## Searching crystals that contain silicon for a given density

The question: which of 15 crystals that contain silicon has a density of 2.3 g/cm³, within 0.3 g/cm³? We calculate the density with PBEsol in GPAW, one candidate at a time. The table below gives the mean atomic mass of each candidate, which is known beforehand.

| candidate | structure | mean atomic mass (u) |
|---|---|---|
| ZrHf2SiO8 | I-4m2 | 50.36 |
| Hf3Co3SiGe2 | P-6 | 98.40 |
| SiSn | Pmm2 | 73.40 |
| Zr2Ru3MoSi3 | Amm2 | 73.98 |
| SiCO4 | P321 | 17.35 |
| ZrTiSi2 | Pmc2_1 | 48.82 |
| Rh3Si2 | P-3m1 | 72.98 |
| CsRbLa2Si8 | C2 | 60.07 |
| SiGe | wurtzite | 50.36 |
| Si5Ge2Sn | P3m1 | 50.55 |
| Ti3Ta2Si | P6_3/mmc | 88.93 |
| SiGe7 | P-43m | 67.06 |
| TiPtSi | Pnma | 90.34 |
| Cd3Ni4Si3 | Pm | 65.63 |
| Ir2SiGe | P2_1/m | 121.29 |

Among crystals that contain silicon, a higher mean atomic mass mostly goes with a higher density, according to earlier results. That helps us pick the next candidate.

The first candidate is Ir2SiGe, and its density comes out as 13.6 g/cm³. Since the result is above the target, we pick ZrTiSi2, with a lower mean atomic mass of 48.82 u. Result: 5.1 g/cm³. The last two results, joined by a straight line, suggest a mean atomic mass of about 24.95 u. Nearest among the rest is SiCO4 with 17.35 u, and it comes out at 2.5 g/cm³. That is within the tolerance, so the search is over.